This search uses PBE in VASP to find out at which biaxial strain in the (001) plane the mean nearest-neighbour distance of CaMnFeP2 (I-4m2) comes to 2.3741 Å, within 0.0020 Å. For this, the options are -2, -1, 0, +1 and +2 %, with nothing outside that list.

First up is −2 %, giving 2.3656 Å.

So far the result is too low, and stretching a crystal usually moves its atoms apart. That points to 0 %, and the run there gives 2.3837 Å.

The last two runs, joined by a straight line, suggest about −1.1 %. At −1 %, the nearest setting on offer, the result is 2.3740 Å.

This result is within tolerance, and the search is done.